## Which of the crystals of space group P4/mmm reaches a target elastic constant C11

Candidates from a set of 15 crystals of space group P4/mmm are calculated one at a time with PBE in CP2K, until one shows an elastic constant C11 of 294.5 GPa within 20.0 GPa.

Earlier calculations provide the mean nearest-neighbour distance for every candidate, as the following table shows.

\begin{tabular}{lr}
\hline
candidate & mean nearest-neighbour distance (Å) \\
\hline
Ba2ZrHfO6 & 2.28 \\
ZrTiC2 & 2.27 \\
ZrTaC2 & 2.28 \\
NbAl & 2.82 \\
HfTaC2 & 2.26 \\
YPbPS & 2.91 \\
LaTi2S4I & 2.50 \\
TiTaC2 & 2.20 \\
Al2CuRu & 2.59 \\
Sr2AsH & 2.74 \\
SrZrSeO2 & 2.41 \\
Al2CuRh & 2.60 \\
TiNbRu2 & 2.69 \\
Pd2SiGe & 2.71 \\
Tl2ICl & 3.44 \\
\hline
\end{tabular}

Earlier results for crystals of space group P4/mmm show that those with a larger mean nearest-neighbour distance mostly have a lower elastic constant C11, and this trend guides the choice among the candidates. We start with Al2CuRh, whose elastic constant C11 comes out at 202.1 GPa. This is too low, so we turn to a crystal with a smaller mean nearest-neighbour distance: SrZrSeO2, with 2.41 Å, gives 263.3 GPa. The value falls short of the target, and we choose Ba2ZrHfO6, whose mean nearest-neighbour distance is smaller at 2.28 Å. It gives 296.8 GPa. This crystal therefore matches the target of 294.5 GPa, and the search stops after three runs.